Which biaxial strain in the (0001) plane gives AlN (wurtzite) the wanted density

Goal: find the biaxial strain in the (0001) plane at which the density of AlN (wurtzite) reaches 3.16 g/cm³, within 0.01 g/cm³. Calculations with WC in SIESTA are used to answer this. Runs can be done at -1.2, 0, +1.2 and +2.4 % only.

A first run is made at 0 % and gives 3.23 g/cm³. Current result is too high, and stretching a crystal usually lowers its density. That points to +1.2 %, which comes out at 3.18 g/cm³. That step went the right way but not far enough, so the next run goes further, to +2.4 %. It gives 3.13 g/cm³. No setting meets the tolerance. +1.2 % and +2.4 % are neighbours and bracket 3.16 g/cm³, yet both miss. The nearer one is +1.2 %, with 3.18 g/cm³. Linear interpolation puts the target at roughly +1.7 %.